For ErZn (CsCl type), the aim is a transverse strain of -0.43 % within 0.04 %, reached by varying the strain along [110] under uniaxial stress. The runs use PBEsol in VASP 6.6.1. Runs can be carried out at -2, -1, +1 and +2 %, and at no other setting.

The first run, at -2 %, gives 0.45 %.

The value obtained so far is too high. Since a crystal that is stretched in one direction usually shrinks across it, the next run uses -1 %, which gives 0.22 %.

The last two runs, joined by a straight line, point to roughly +1.8 %. At +2 %, the closest setting that can be used, the result is -0.41 %.

The target of -0.43 % is thereby met within the tolerance, and the search ends after three runs.